To answer at which share of Zn replaced by Mg the density of ZnO (rock salt) reaches 3.5 g/cm³ within 0.2 g/cm³, runs with PBEsol in the unnamed plane-wave code are carried out. Within this work, runs are possible at 0, 25, 50, 75 and 100 % and at no other settings.

The first run, at 25 %, gives 6.1 g/cm³. Since the value is too high and one run alone cannot show the direction, a second run follows at 75 %, giving 4.4 g/cm³. Since the last step did not go far enough, 100 % comes next, giving 3.6 g/cm³. This is within the tolerance, so the search ends here.